The mean nearest-neighbour distance of Cd2TeSe (P3m1) is to be brought to 2.7088 Å (tolerance 0.0030 Å) by varying the biaxial strain in the (0001) plane. Each run uses PBE in VASP. Only the following settings are open for runs: -3, -1.5, 0, +1.5 and +3 %.

Starting at -1.5 %, the result is 2.7205 Å.

Value too high at this point. Because stretching a crystal usually moves its atoms apart, the correction points toward -3 %. Run at -3 %: 2.7078 Å. That meets the target 2.7088 Å within tolerance. Search stopped after two runs.